Screening crystals that contain chromium by density

Which of 12 crystals that contain chromium has a density of 10.2 g/cm³, within 0.3 g/cm³? Candidates are calculated one at a time, using SevenNet-0 in SevenNet.

The mean atomic mass of all candidates is already at hand:

| candidate | structure | mean atomic mass (u) |
|---|---|---|
| CrMoC2 | R-3m | 43.0 |
| MgCrO4 | Cmcm | 23.4 |
| CrN | P6_3/mmc | 33.0 |
| CrInCN | P4/mmm | 48.2 |
| Nb2Cr2SiC3 | P3m1 | 44.2 |
| CrMoSe2C2 | P2/m | 55.0 |
| CrCo10W | Cm | 68.8 |
| Ta2CrC3 | Immm | 75.0 |
| Sr2TiCrO6 | Fm-3m | 37.1 |
| V3Cr5 | P4/mmm | 51.6 |
| MnZnCrAl9 | P-6m2 | 34.6 |
| Cr3GaN | Pm-3m | 47.9 |

Among crystals that contain chromium, a higher mean atomic mass mostly goes with a higher density. Earlier results show this. The choice of candidate follows it.

The search starts with CrN. The result is 6.7 g/cm³. The result falls short of the target. So the search moves to a higher mean atomic mass, picking V3Cr5 (51.6 u). The result is 7.1 g/cm³. That is too low. The next candidate has a higher mean atomic mass: CrCo10W, at 68.8 u. It gives 10.2 g/cm³. This is the crystal sought. The search ends.